Target: an electron affinity of 4.538 eV ± 0.100 eV, among 11 films with (0001) faces. Each electron affinity is calculated individually with PBE in Quantum ESPRESSO.

For each candidate, the band gap is already known from previous calculations:

| candidate | crystal structure | film | band gap (eV) |
|---|---|---|---|
| AlN(0001) | P6_3/mmc | 10.5 Å | 3.248 |
| MgSiO3(0001) | R-3 | 18.3 Å | 4.023 |
| Mg3Zn2O5(0001) | – | 11 Å, Zn at the surface | 2.033 |
| Ga2O3(0001) | R-3c | 4.5 Å | 2.288 |
| Ge15As2N18(0001) | – | 8 Å, As at the surface | 0.927 |
| Cu3AgO2(0001) | R-3m | 12.5 Å | 0.853 |
| Y2O3(0001) | R-3c | 7.6 Å | 2.579 |
| Lu2O3(0001) | P-3m1 | 5.8 Å | 3.655 |
| Si15P2N18(0001) | – | 7 Å, P at the surface | 1.469 |
| MgO(0001) | – | 11 Å, Mg at the surface | 3.323 |
| GeO2(0001) | P3_221 | 7.7 Å | 2.639 |

The choice of candidate follows a trend seen in earlier results for films with (0001) faces: a larger band gap mostly comes with a smaller electron affinity.

First, Mg3Zn2O5(0001) is calculated, giving an electron affinity of 3.796 eV. Too low. The next candidate, Si15P2N18(0001), has a smaller band gap of 1.469 eV and gives 4.317 eV. A straight line through the two latest results suggests a band gap of about 1.230 eV. The next run is for Ge15As2N18(0001), at 0.927 eV, and gives 4.576 eV. This crystal meets the target of 4.538 eV within tolerance, so the search stops.